## Search over thickness of a film with (11-20) faces for a chosen ionisation energy of AlIn3P4 (P3m1)

The question for this entry: at which thickness of a film with (11-20) faces does the ionisation energy of AlIn3P4 (P3m1) reach 5.53 eV, within 0.02 eV? We answer it with PBEsol calculations in GPAW. Only 4.1, 6.1, 8.1 and 10.2 Å are available as settings for a run.

A first calculation at 10.2 Å yields 5.40 eV. Because the first run already used an extreme setting and its value was too low, the search can only move in one direction. We tried 6.1 Å next, which gives 5.57 eV. The target lies between the results at 6.1 Å and 10.2 Å, so the next run is at 8.1 Å, between the two. It gives 5.52 eV. This is close enough to the target of 5.53 eV, and the search stops after three runs.